**How the biaxial strain in the (001) plane must be set to reach the wanted volume per atom in HfTiB2 (P2_1/m)**

Which biaxial strain in the (001) plane gives HfTiB2 (P2_1/m) a volume per atom of 11.69 Å³, within 0.02 Å³? Runs with PET-OMat-S in UPET settle this. Calculations can only be run at the following settings: -1, -0.5, 0, +0.5 and +1 %.

Starting at 0 %, the calculation gives 11.88 Å³.

At present the value is too high. It is known that stretching a crystal usually gives it more volume, so the search moves to -0.5 %. This gives 11.79 Å³.

A straight line through the two latest results meets the target near -1.06 %, so the next run is at -1 %: 11.70 Å³.

This is within the tolerance of the target, so the search ends here.